# CoNiPd2 (R3m): finding the share of Co replaced by Pt that gives the wanted density

We calculate the density of CoNiPd2 (R3m) with EAM in LAMMPS at several values of the share of Co replaced by Pt, and stop when it reaches 13.106 g/cm³ within 0.200 g/cm³. We restrict the search to 0, 25, 50, 75 and 100 %, since the setup allows runs at these settings only.

At 50 %, the first calculation yields 12.164 g/cm³. We are below the target, but one result cannot show the direction. A second run at 75 % gives 13.007 g/cm³. This is within the tolerance, so the search ends.